## Search over share of Si replaced by Al for a set lattice parameter a of Si4Ge3C (P-43m)

Target: a lattice parameter a of 5.3040 Å for Si4Ge3C (P-43m), within 0.0020 Å. To get there, the share of Si replaced by Al is changed and each run is calculated in GPAW with PBE. The available settings are 0, 6.25, 12.5 and 25 %, and no others can be run.

Run 1, at 25 %, yields 5.3285 Å. With the first run at the end of the range and the result too high, the search can only go one way. 12.5 % comes next and gives 5.3151 Å. Straight-line estimate: 2.1 %. The run at 0 %, nearest to it, yields 5.2989 Å. Drawing a straight line through the two latest results points to roughly 3.9 %. At 6.25 %, the nearest setting, the value is 5.3068 Å. Result: no setting found. The target, 5.3040 Å, lies between what 0 % and 6.25 % give. These two are neighbours and both fall outside the tolerance. Of the two, 6.25 % is closer, at 5.3068 Å. A linear estimate places the target near 4.0 %.